Finding the pressure at which KLaO2 (R-3m) reaches a set mean nearest-neighbour distance

For KLaO2 (R-3m) I look for the pressure that brings the mean nearest-neighbour distance to 2.513 Å, give or take 0.003 Å, using PET-MAD-S 1.6 in UPET. My calculations are restricted to 0, 2.5, 5 and 7.5 GPa, so the answer has to come from those runs.

Starting point: 0 GPa, giving 2.559 Å. The value so far is too high. Since pressure usually brings the atoms closer together, I moved to 5 GPa, which gives 2.511 Å. Close enough to 2.513 Å. I stop the search after two runs. From interpolation between the runs, 2.513 Å itself would fall at about 4.79 GPa.